Screening crystals of space group Cc by band gap

The question: which of 12 crystals of space group Cc has a band gap of 4.1 eV, within 0.1 eV? The band gap is calculated with r2SCAN+rVV10 in VASP, for one candidate at a time. The geometries come from an earlier relaxation with r2SCAN.

The mean atomic mass is already known for every candidate. It is listed below.

```
candidate,mean atomic mass (u)
SbNO,50.59
Nb2AsP,72.93
AlGaInAs3,72.72
Ca2MgSe3,56.90
Si2Ge3Sn,65.46
ZnInSiN3,41.72
AlGaS3,38.58
MgZn3O4,35.56
YZnSiN3,37.40
Mg2SiGeO6,24.53
AsNO,34.98
PNO,20.33
```

We use a rule from earlier results for crystals of space group Cc. A higher mean atomic mass usually comes with a smaller band gap. This guides the choice.

The first candidate is Nb2AsP. Its band gap comes out at 0.0 eV. A lower mean atomic mass should bring the value up. So we try Mg2SiGeO6, at 24.53 u. The result is 4.1 eV. So this crystal is the one sought. We stop here.